## Searching point defects in crystals that contain indium for a crystal with the wanted substitution energy

Which of 10 point defects in crystals that contain indium has a substitution energy of 1.109 eV, to within 0.060 eV? I answer it with SevenNet-0 in SevenNet 0.13.0, one candidate after another. Earlier calculations give the change in volume per atom for each candidate, listed below.

```
candidate,crystal structure,defect,change in volume (%)
ScAlIn2N4,P2/m,"Cd-doped, −1% biaxial strain in the (001) plane, cell of 32 atoms",0.16
InCuSiSe4,I-4,"Ga-doped, cell of 35 atoms",-0.22
AlIn2SbAs2,P3m1,"Si-doped, cell of 24 atoms",0.01
InTe,rock salt,"Fe-doped, cell of 32 atoms",-2.73
InAgSe2O8,C2/m,"S-doped, cell of 48 atoms",1.31
In2CuS4,spinel,"Mn-doped, cell of 28 atoms",-2.85
AlIn5N6,Cm,"Sn-doped, cell of 36 atoms",-0.29
Al2InN3,Cm,"C-doped, cell of 36 atoms",0.87
InSb,wurtzite,"Sn-doped, cell of 36 atoms",-0.02
AlInSbP,P-4m2,"Si-doped, cell of 32 atoms",0.93
```

Earlier results for point defects in crystals that contain indium show that those with a larger change in volume per atom mostly have a higher substitution energy, and I use that to guide the choice.

1. I start with Ga-doped InCuSiSe4, which gives -0.205 eV.
2. The result falls short, so a crystal with a larger change in volume per atom comes next. For Si-doped AlInSbP (0.93 %) I get 1.357 eV.
3. A linear estimate places the target at a change in volume per atom near 0.75 %. Among the remaining crystals, C-doped Al2InN3 with 0.87 % is closest. It gives 3.382 eV.
4. C-doped Al2InN3 goes the wrong way, contrary to the rule of thumb. The change in volume per atom alone does not decide the result. Since the result lies above the target, I pick Si-doped AlIn2SbAs2, whose change in volume per atom is smaller at 0.01 %. It gives 1.137 eV.

It falls within the tolerance, so this crystal is the one, found after four runs.